## Finding a crystal with a given ionisation energy among films with (11-20) faces that contain phosphorus

The question was which of 8 films with (11-20) faces that contain phosphorus has an ionisation energy of 5.400 eV, within 0.070 eV. The ionisation energy was calculated with PBE in SIESTA, for one candidate at a time.

The band gap of each candidate is known from earlier calculations and is listed below.

```json
[
  {"candidate": "Ga4BiSbP2(11-20)", "crystal structure": "–", "film": "8 Å, Bi at the surface", "band gap (eV)": 0.81},
  {"candidate": "GaAlP2(11-20)", "crystal structure": "P3m1", "film": "7.8 Å", "band gap (eV)": 1.80},
  {"candidate": "Li3LaSbP(11-20)", "crystal structure": "P3m1", "film": "8.9 Å", "band gap (eV)": 0.79},
  {"candidate": "CaCuP(11-20)", "crystal structure": "P6_3/mmc", "film": "8.1 Å", "band gap (eV)": 0.90},
  {"candidate": "GaP(11-20)", "crystal structure": "wurtzite", "film": "9.7 Å", "band gap (eV)": 1.63},
  {"candidate": "Al3GaAs3P(11-20)", "crystal structure": "R3m", "film": "10.0 Å", "band gap (eV)": 0.85},
  {"candidate": "AlB2SbP2(11-20)", "crystal structure": "P3m1", "film": "3.6 Å", "band gap (eV)": 1.27},
  {"candidate": "In2SbP(11-20)", "crystal structure": "R3m", "film": "8.9 Å", "band gap (eV)": 0.94}
]
```

For films with (11-20) faces that contain phosphorus, a larger band gap has been found in earlier results to go mostly with a higher ionisation energy. The choice was guided by this. The search was started with GaAlP2(11-20), which gave 5.595 eV. The result exceeded the target, and GaP(11-20), whose band gap was 1.63 eV, was chosen for its smaller band gap. It gave 5.382 eV. With this value the target of 5.400 eV is reached within the tolerance, and this crystal was taken as the answer after two runs.